Calculations with PBEsol, carried out in VASP, are used to find the biaxial strain in the (001) plane at which Y2Tl2S3O (Pm) has a band gap of 1.181 eV, to within 0.006 eV. At settings other than -2, -1, 0, +1 and +2 %, no runs could be done.

The calculation at 0 % serves as a starting point and gives 1.248 eV. Being too high, the result calls for a change of setting whose direction is not yet known. The run at +1 % gives 1.280 eV. By a linear estimate based on the last two runs, the target lies at about -2.1 %. The next run is therefore at -2 %, with the result 1.180 eV. The deviation from the target is now within the tolerance, and the search is concluded.

Each of the runs discussed above appears in the table below, in order of execution.

```
strain (%)  band gap (eV)
0                   1.248
1                   1.280
-2                  1.180
```